**Selecting from crystals of space group Cmmm by Young's modulus**

Using PET-OMAD-S in UPET 0.3.1, the Young's modulus is calculated candidate by candidate until one of the 11 crystals of space group Cmmm comes within 9.0 GPa of 398.5 GPa. The table below lists the mean nearest-neighbour distance of each candidate, taken from earlier calculations.

```
candidate,mean nearest-neighbour distance (Å)
TaMo,2.742
Ti6TaNbSi8,2.582
W2TeO9,1.908
Mg2SnPbS4,2.761
NbWO4,1.986
TiMo,2.653
WSi3O8,1.809
VWO4,1.932
Al3Rh2Ir,2.570
WMoO5,1.862
TaWO4,1.986
```

For crystals of space group Cmmm, earlier results suggest that the Young's modulus is mostly lower where the mean nearest-neighbour distance is larger. Candidates are chosen with this in mind. For Ti6TaNbSi8, the first candidate, the result is 137.0 GPa. Since the value is below the target, a candidate with a smaller mean nearest-neighbour distance is chosen: WMoO5, at 1.862 Å. Its result is 148.0 GPa. With the result too low, WSi3O8 follows, having a smaller mean nearest-neighbour distance of 1.809 Å. It gives 401.2 GPa. That is within the tolerance: the crystal sought is WSi3O8, with 401.2 GPa, found after three runs.